The share of Ba replaced by Sr is sought at which the band gap of BaZrO3 (cubic perovskite) comes to 3.30 eV, to within 0.02 eV. Runs use PBE with Quantum ESPRESSO. Calculations are available only at 0, 33.3, 66.7 and 100 %.

A first calculation at 66.7 % yields 3.25 eV. Below target, direction unknown: a run at 33.3 % gives 3.20 eV.

The last step went the wrong way, so 100 %, on the other side, is next. It gives 3.33 eV. Between the neighbouring settings 66.7 % and 100 %, the result crosses the target of 3.30 eV, but both values miss the tolerance. Closest is 100 %, giving 3.33 eV. A straight line through the two results meets the target at roughly 88 %.